Question: at which biaxial strain in the (110) plane does the volume per atom of Ni3Si (Cu3Au type) reach 10.63 Å³, within 0.03 Å³? Answered by calculations with AM05 in SIESTA. The calculations can be done at -2, -1, 0, +1 and +2 % and at no other settings.

Starting at +1 %, the result is 10.50 Å³. So far the value is too low. The next run uses +2 %, chosen because stretching a crystal usually gives it more volume. It gives 10.64 Å³. The target was 10.63 Å³, and this result is within tolerance. Done.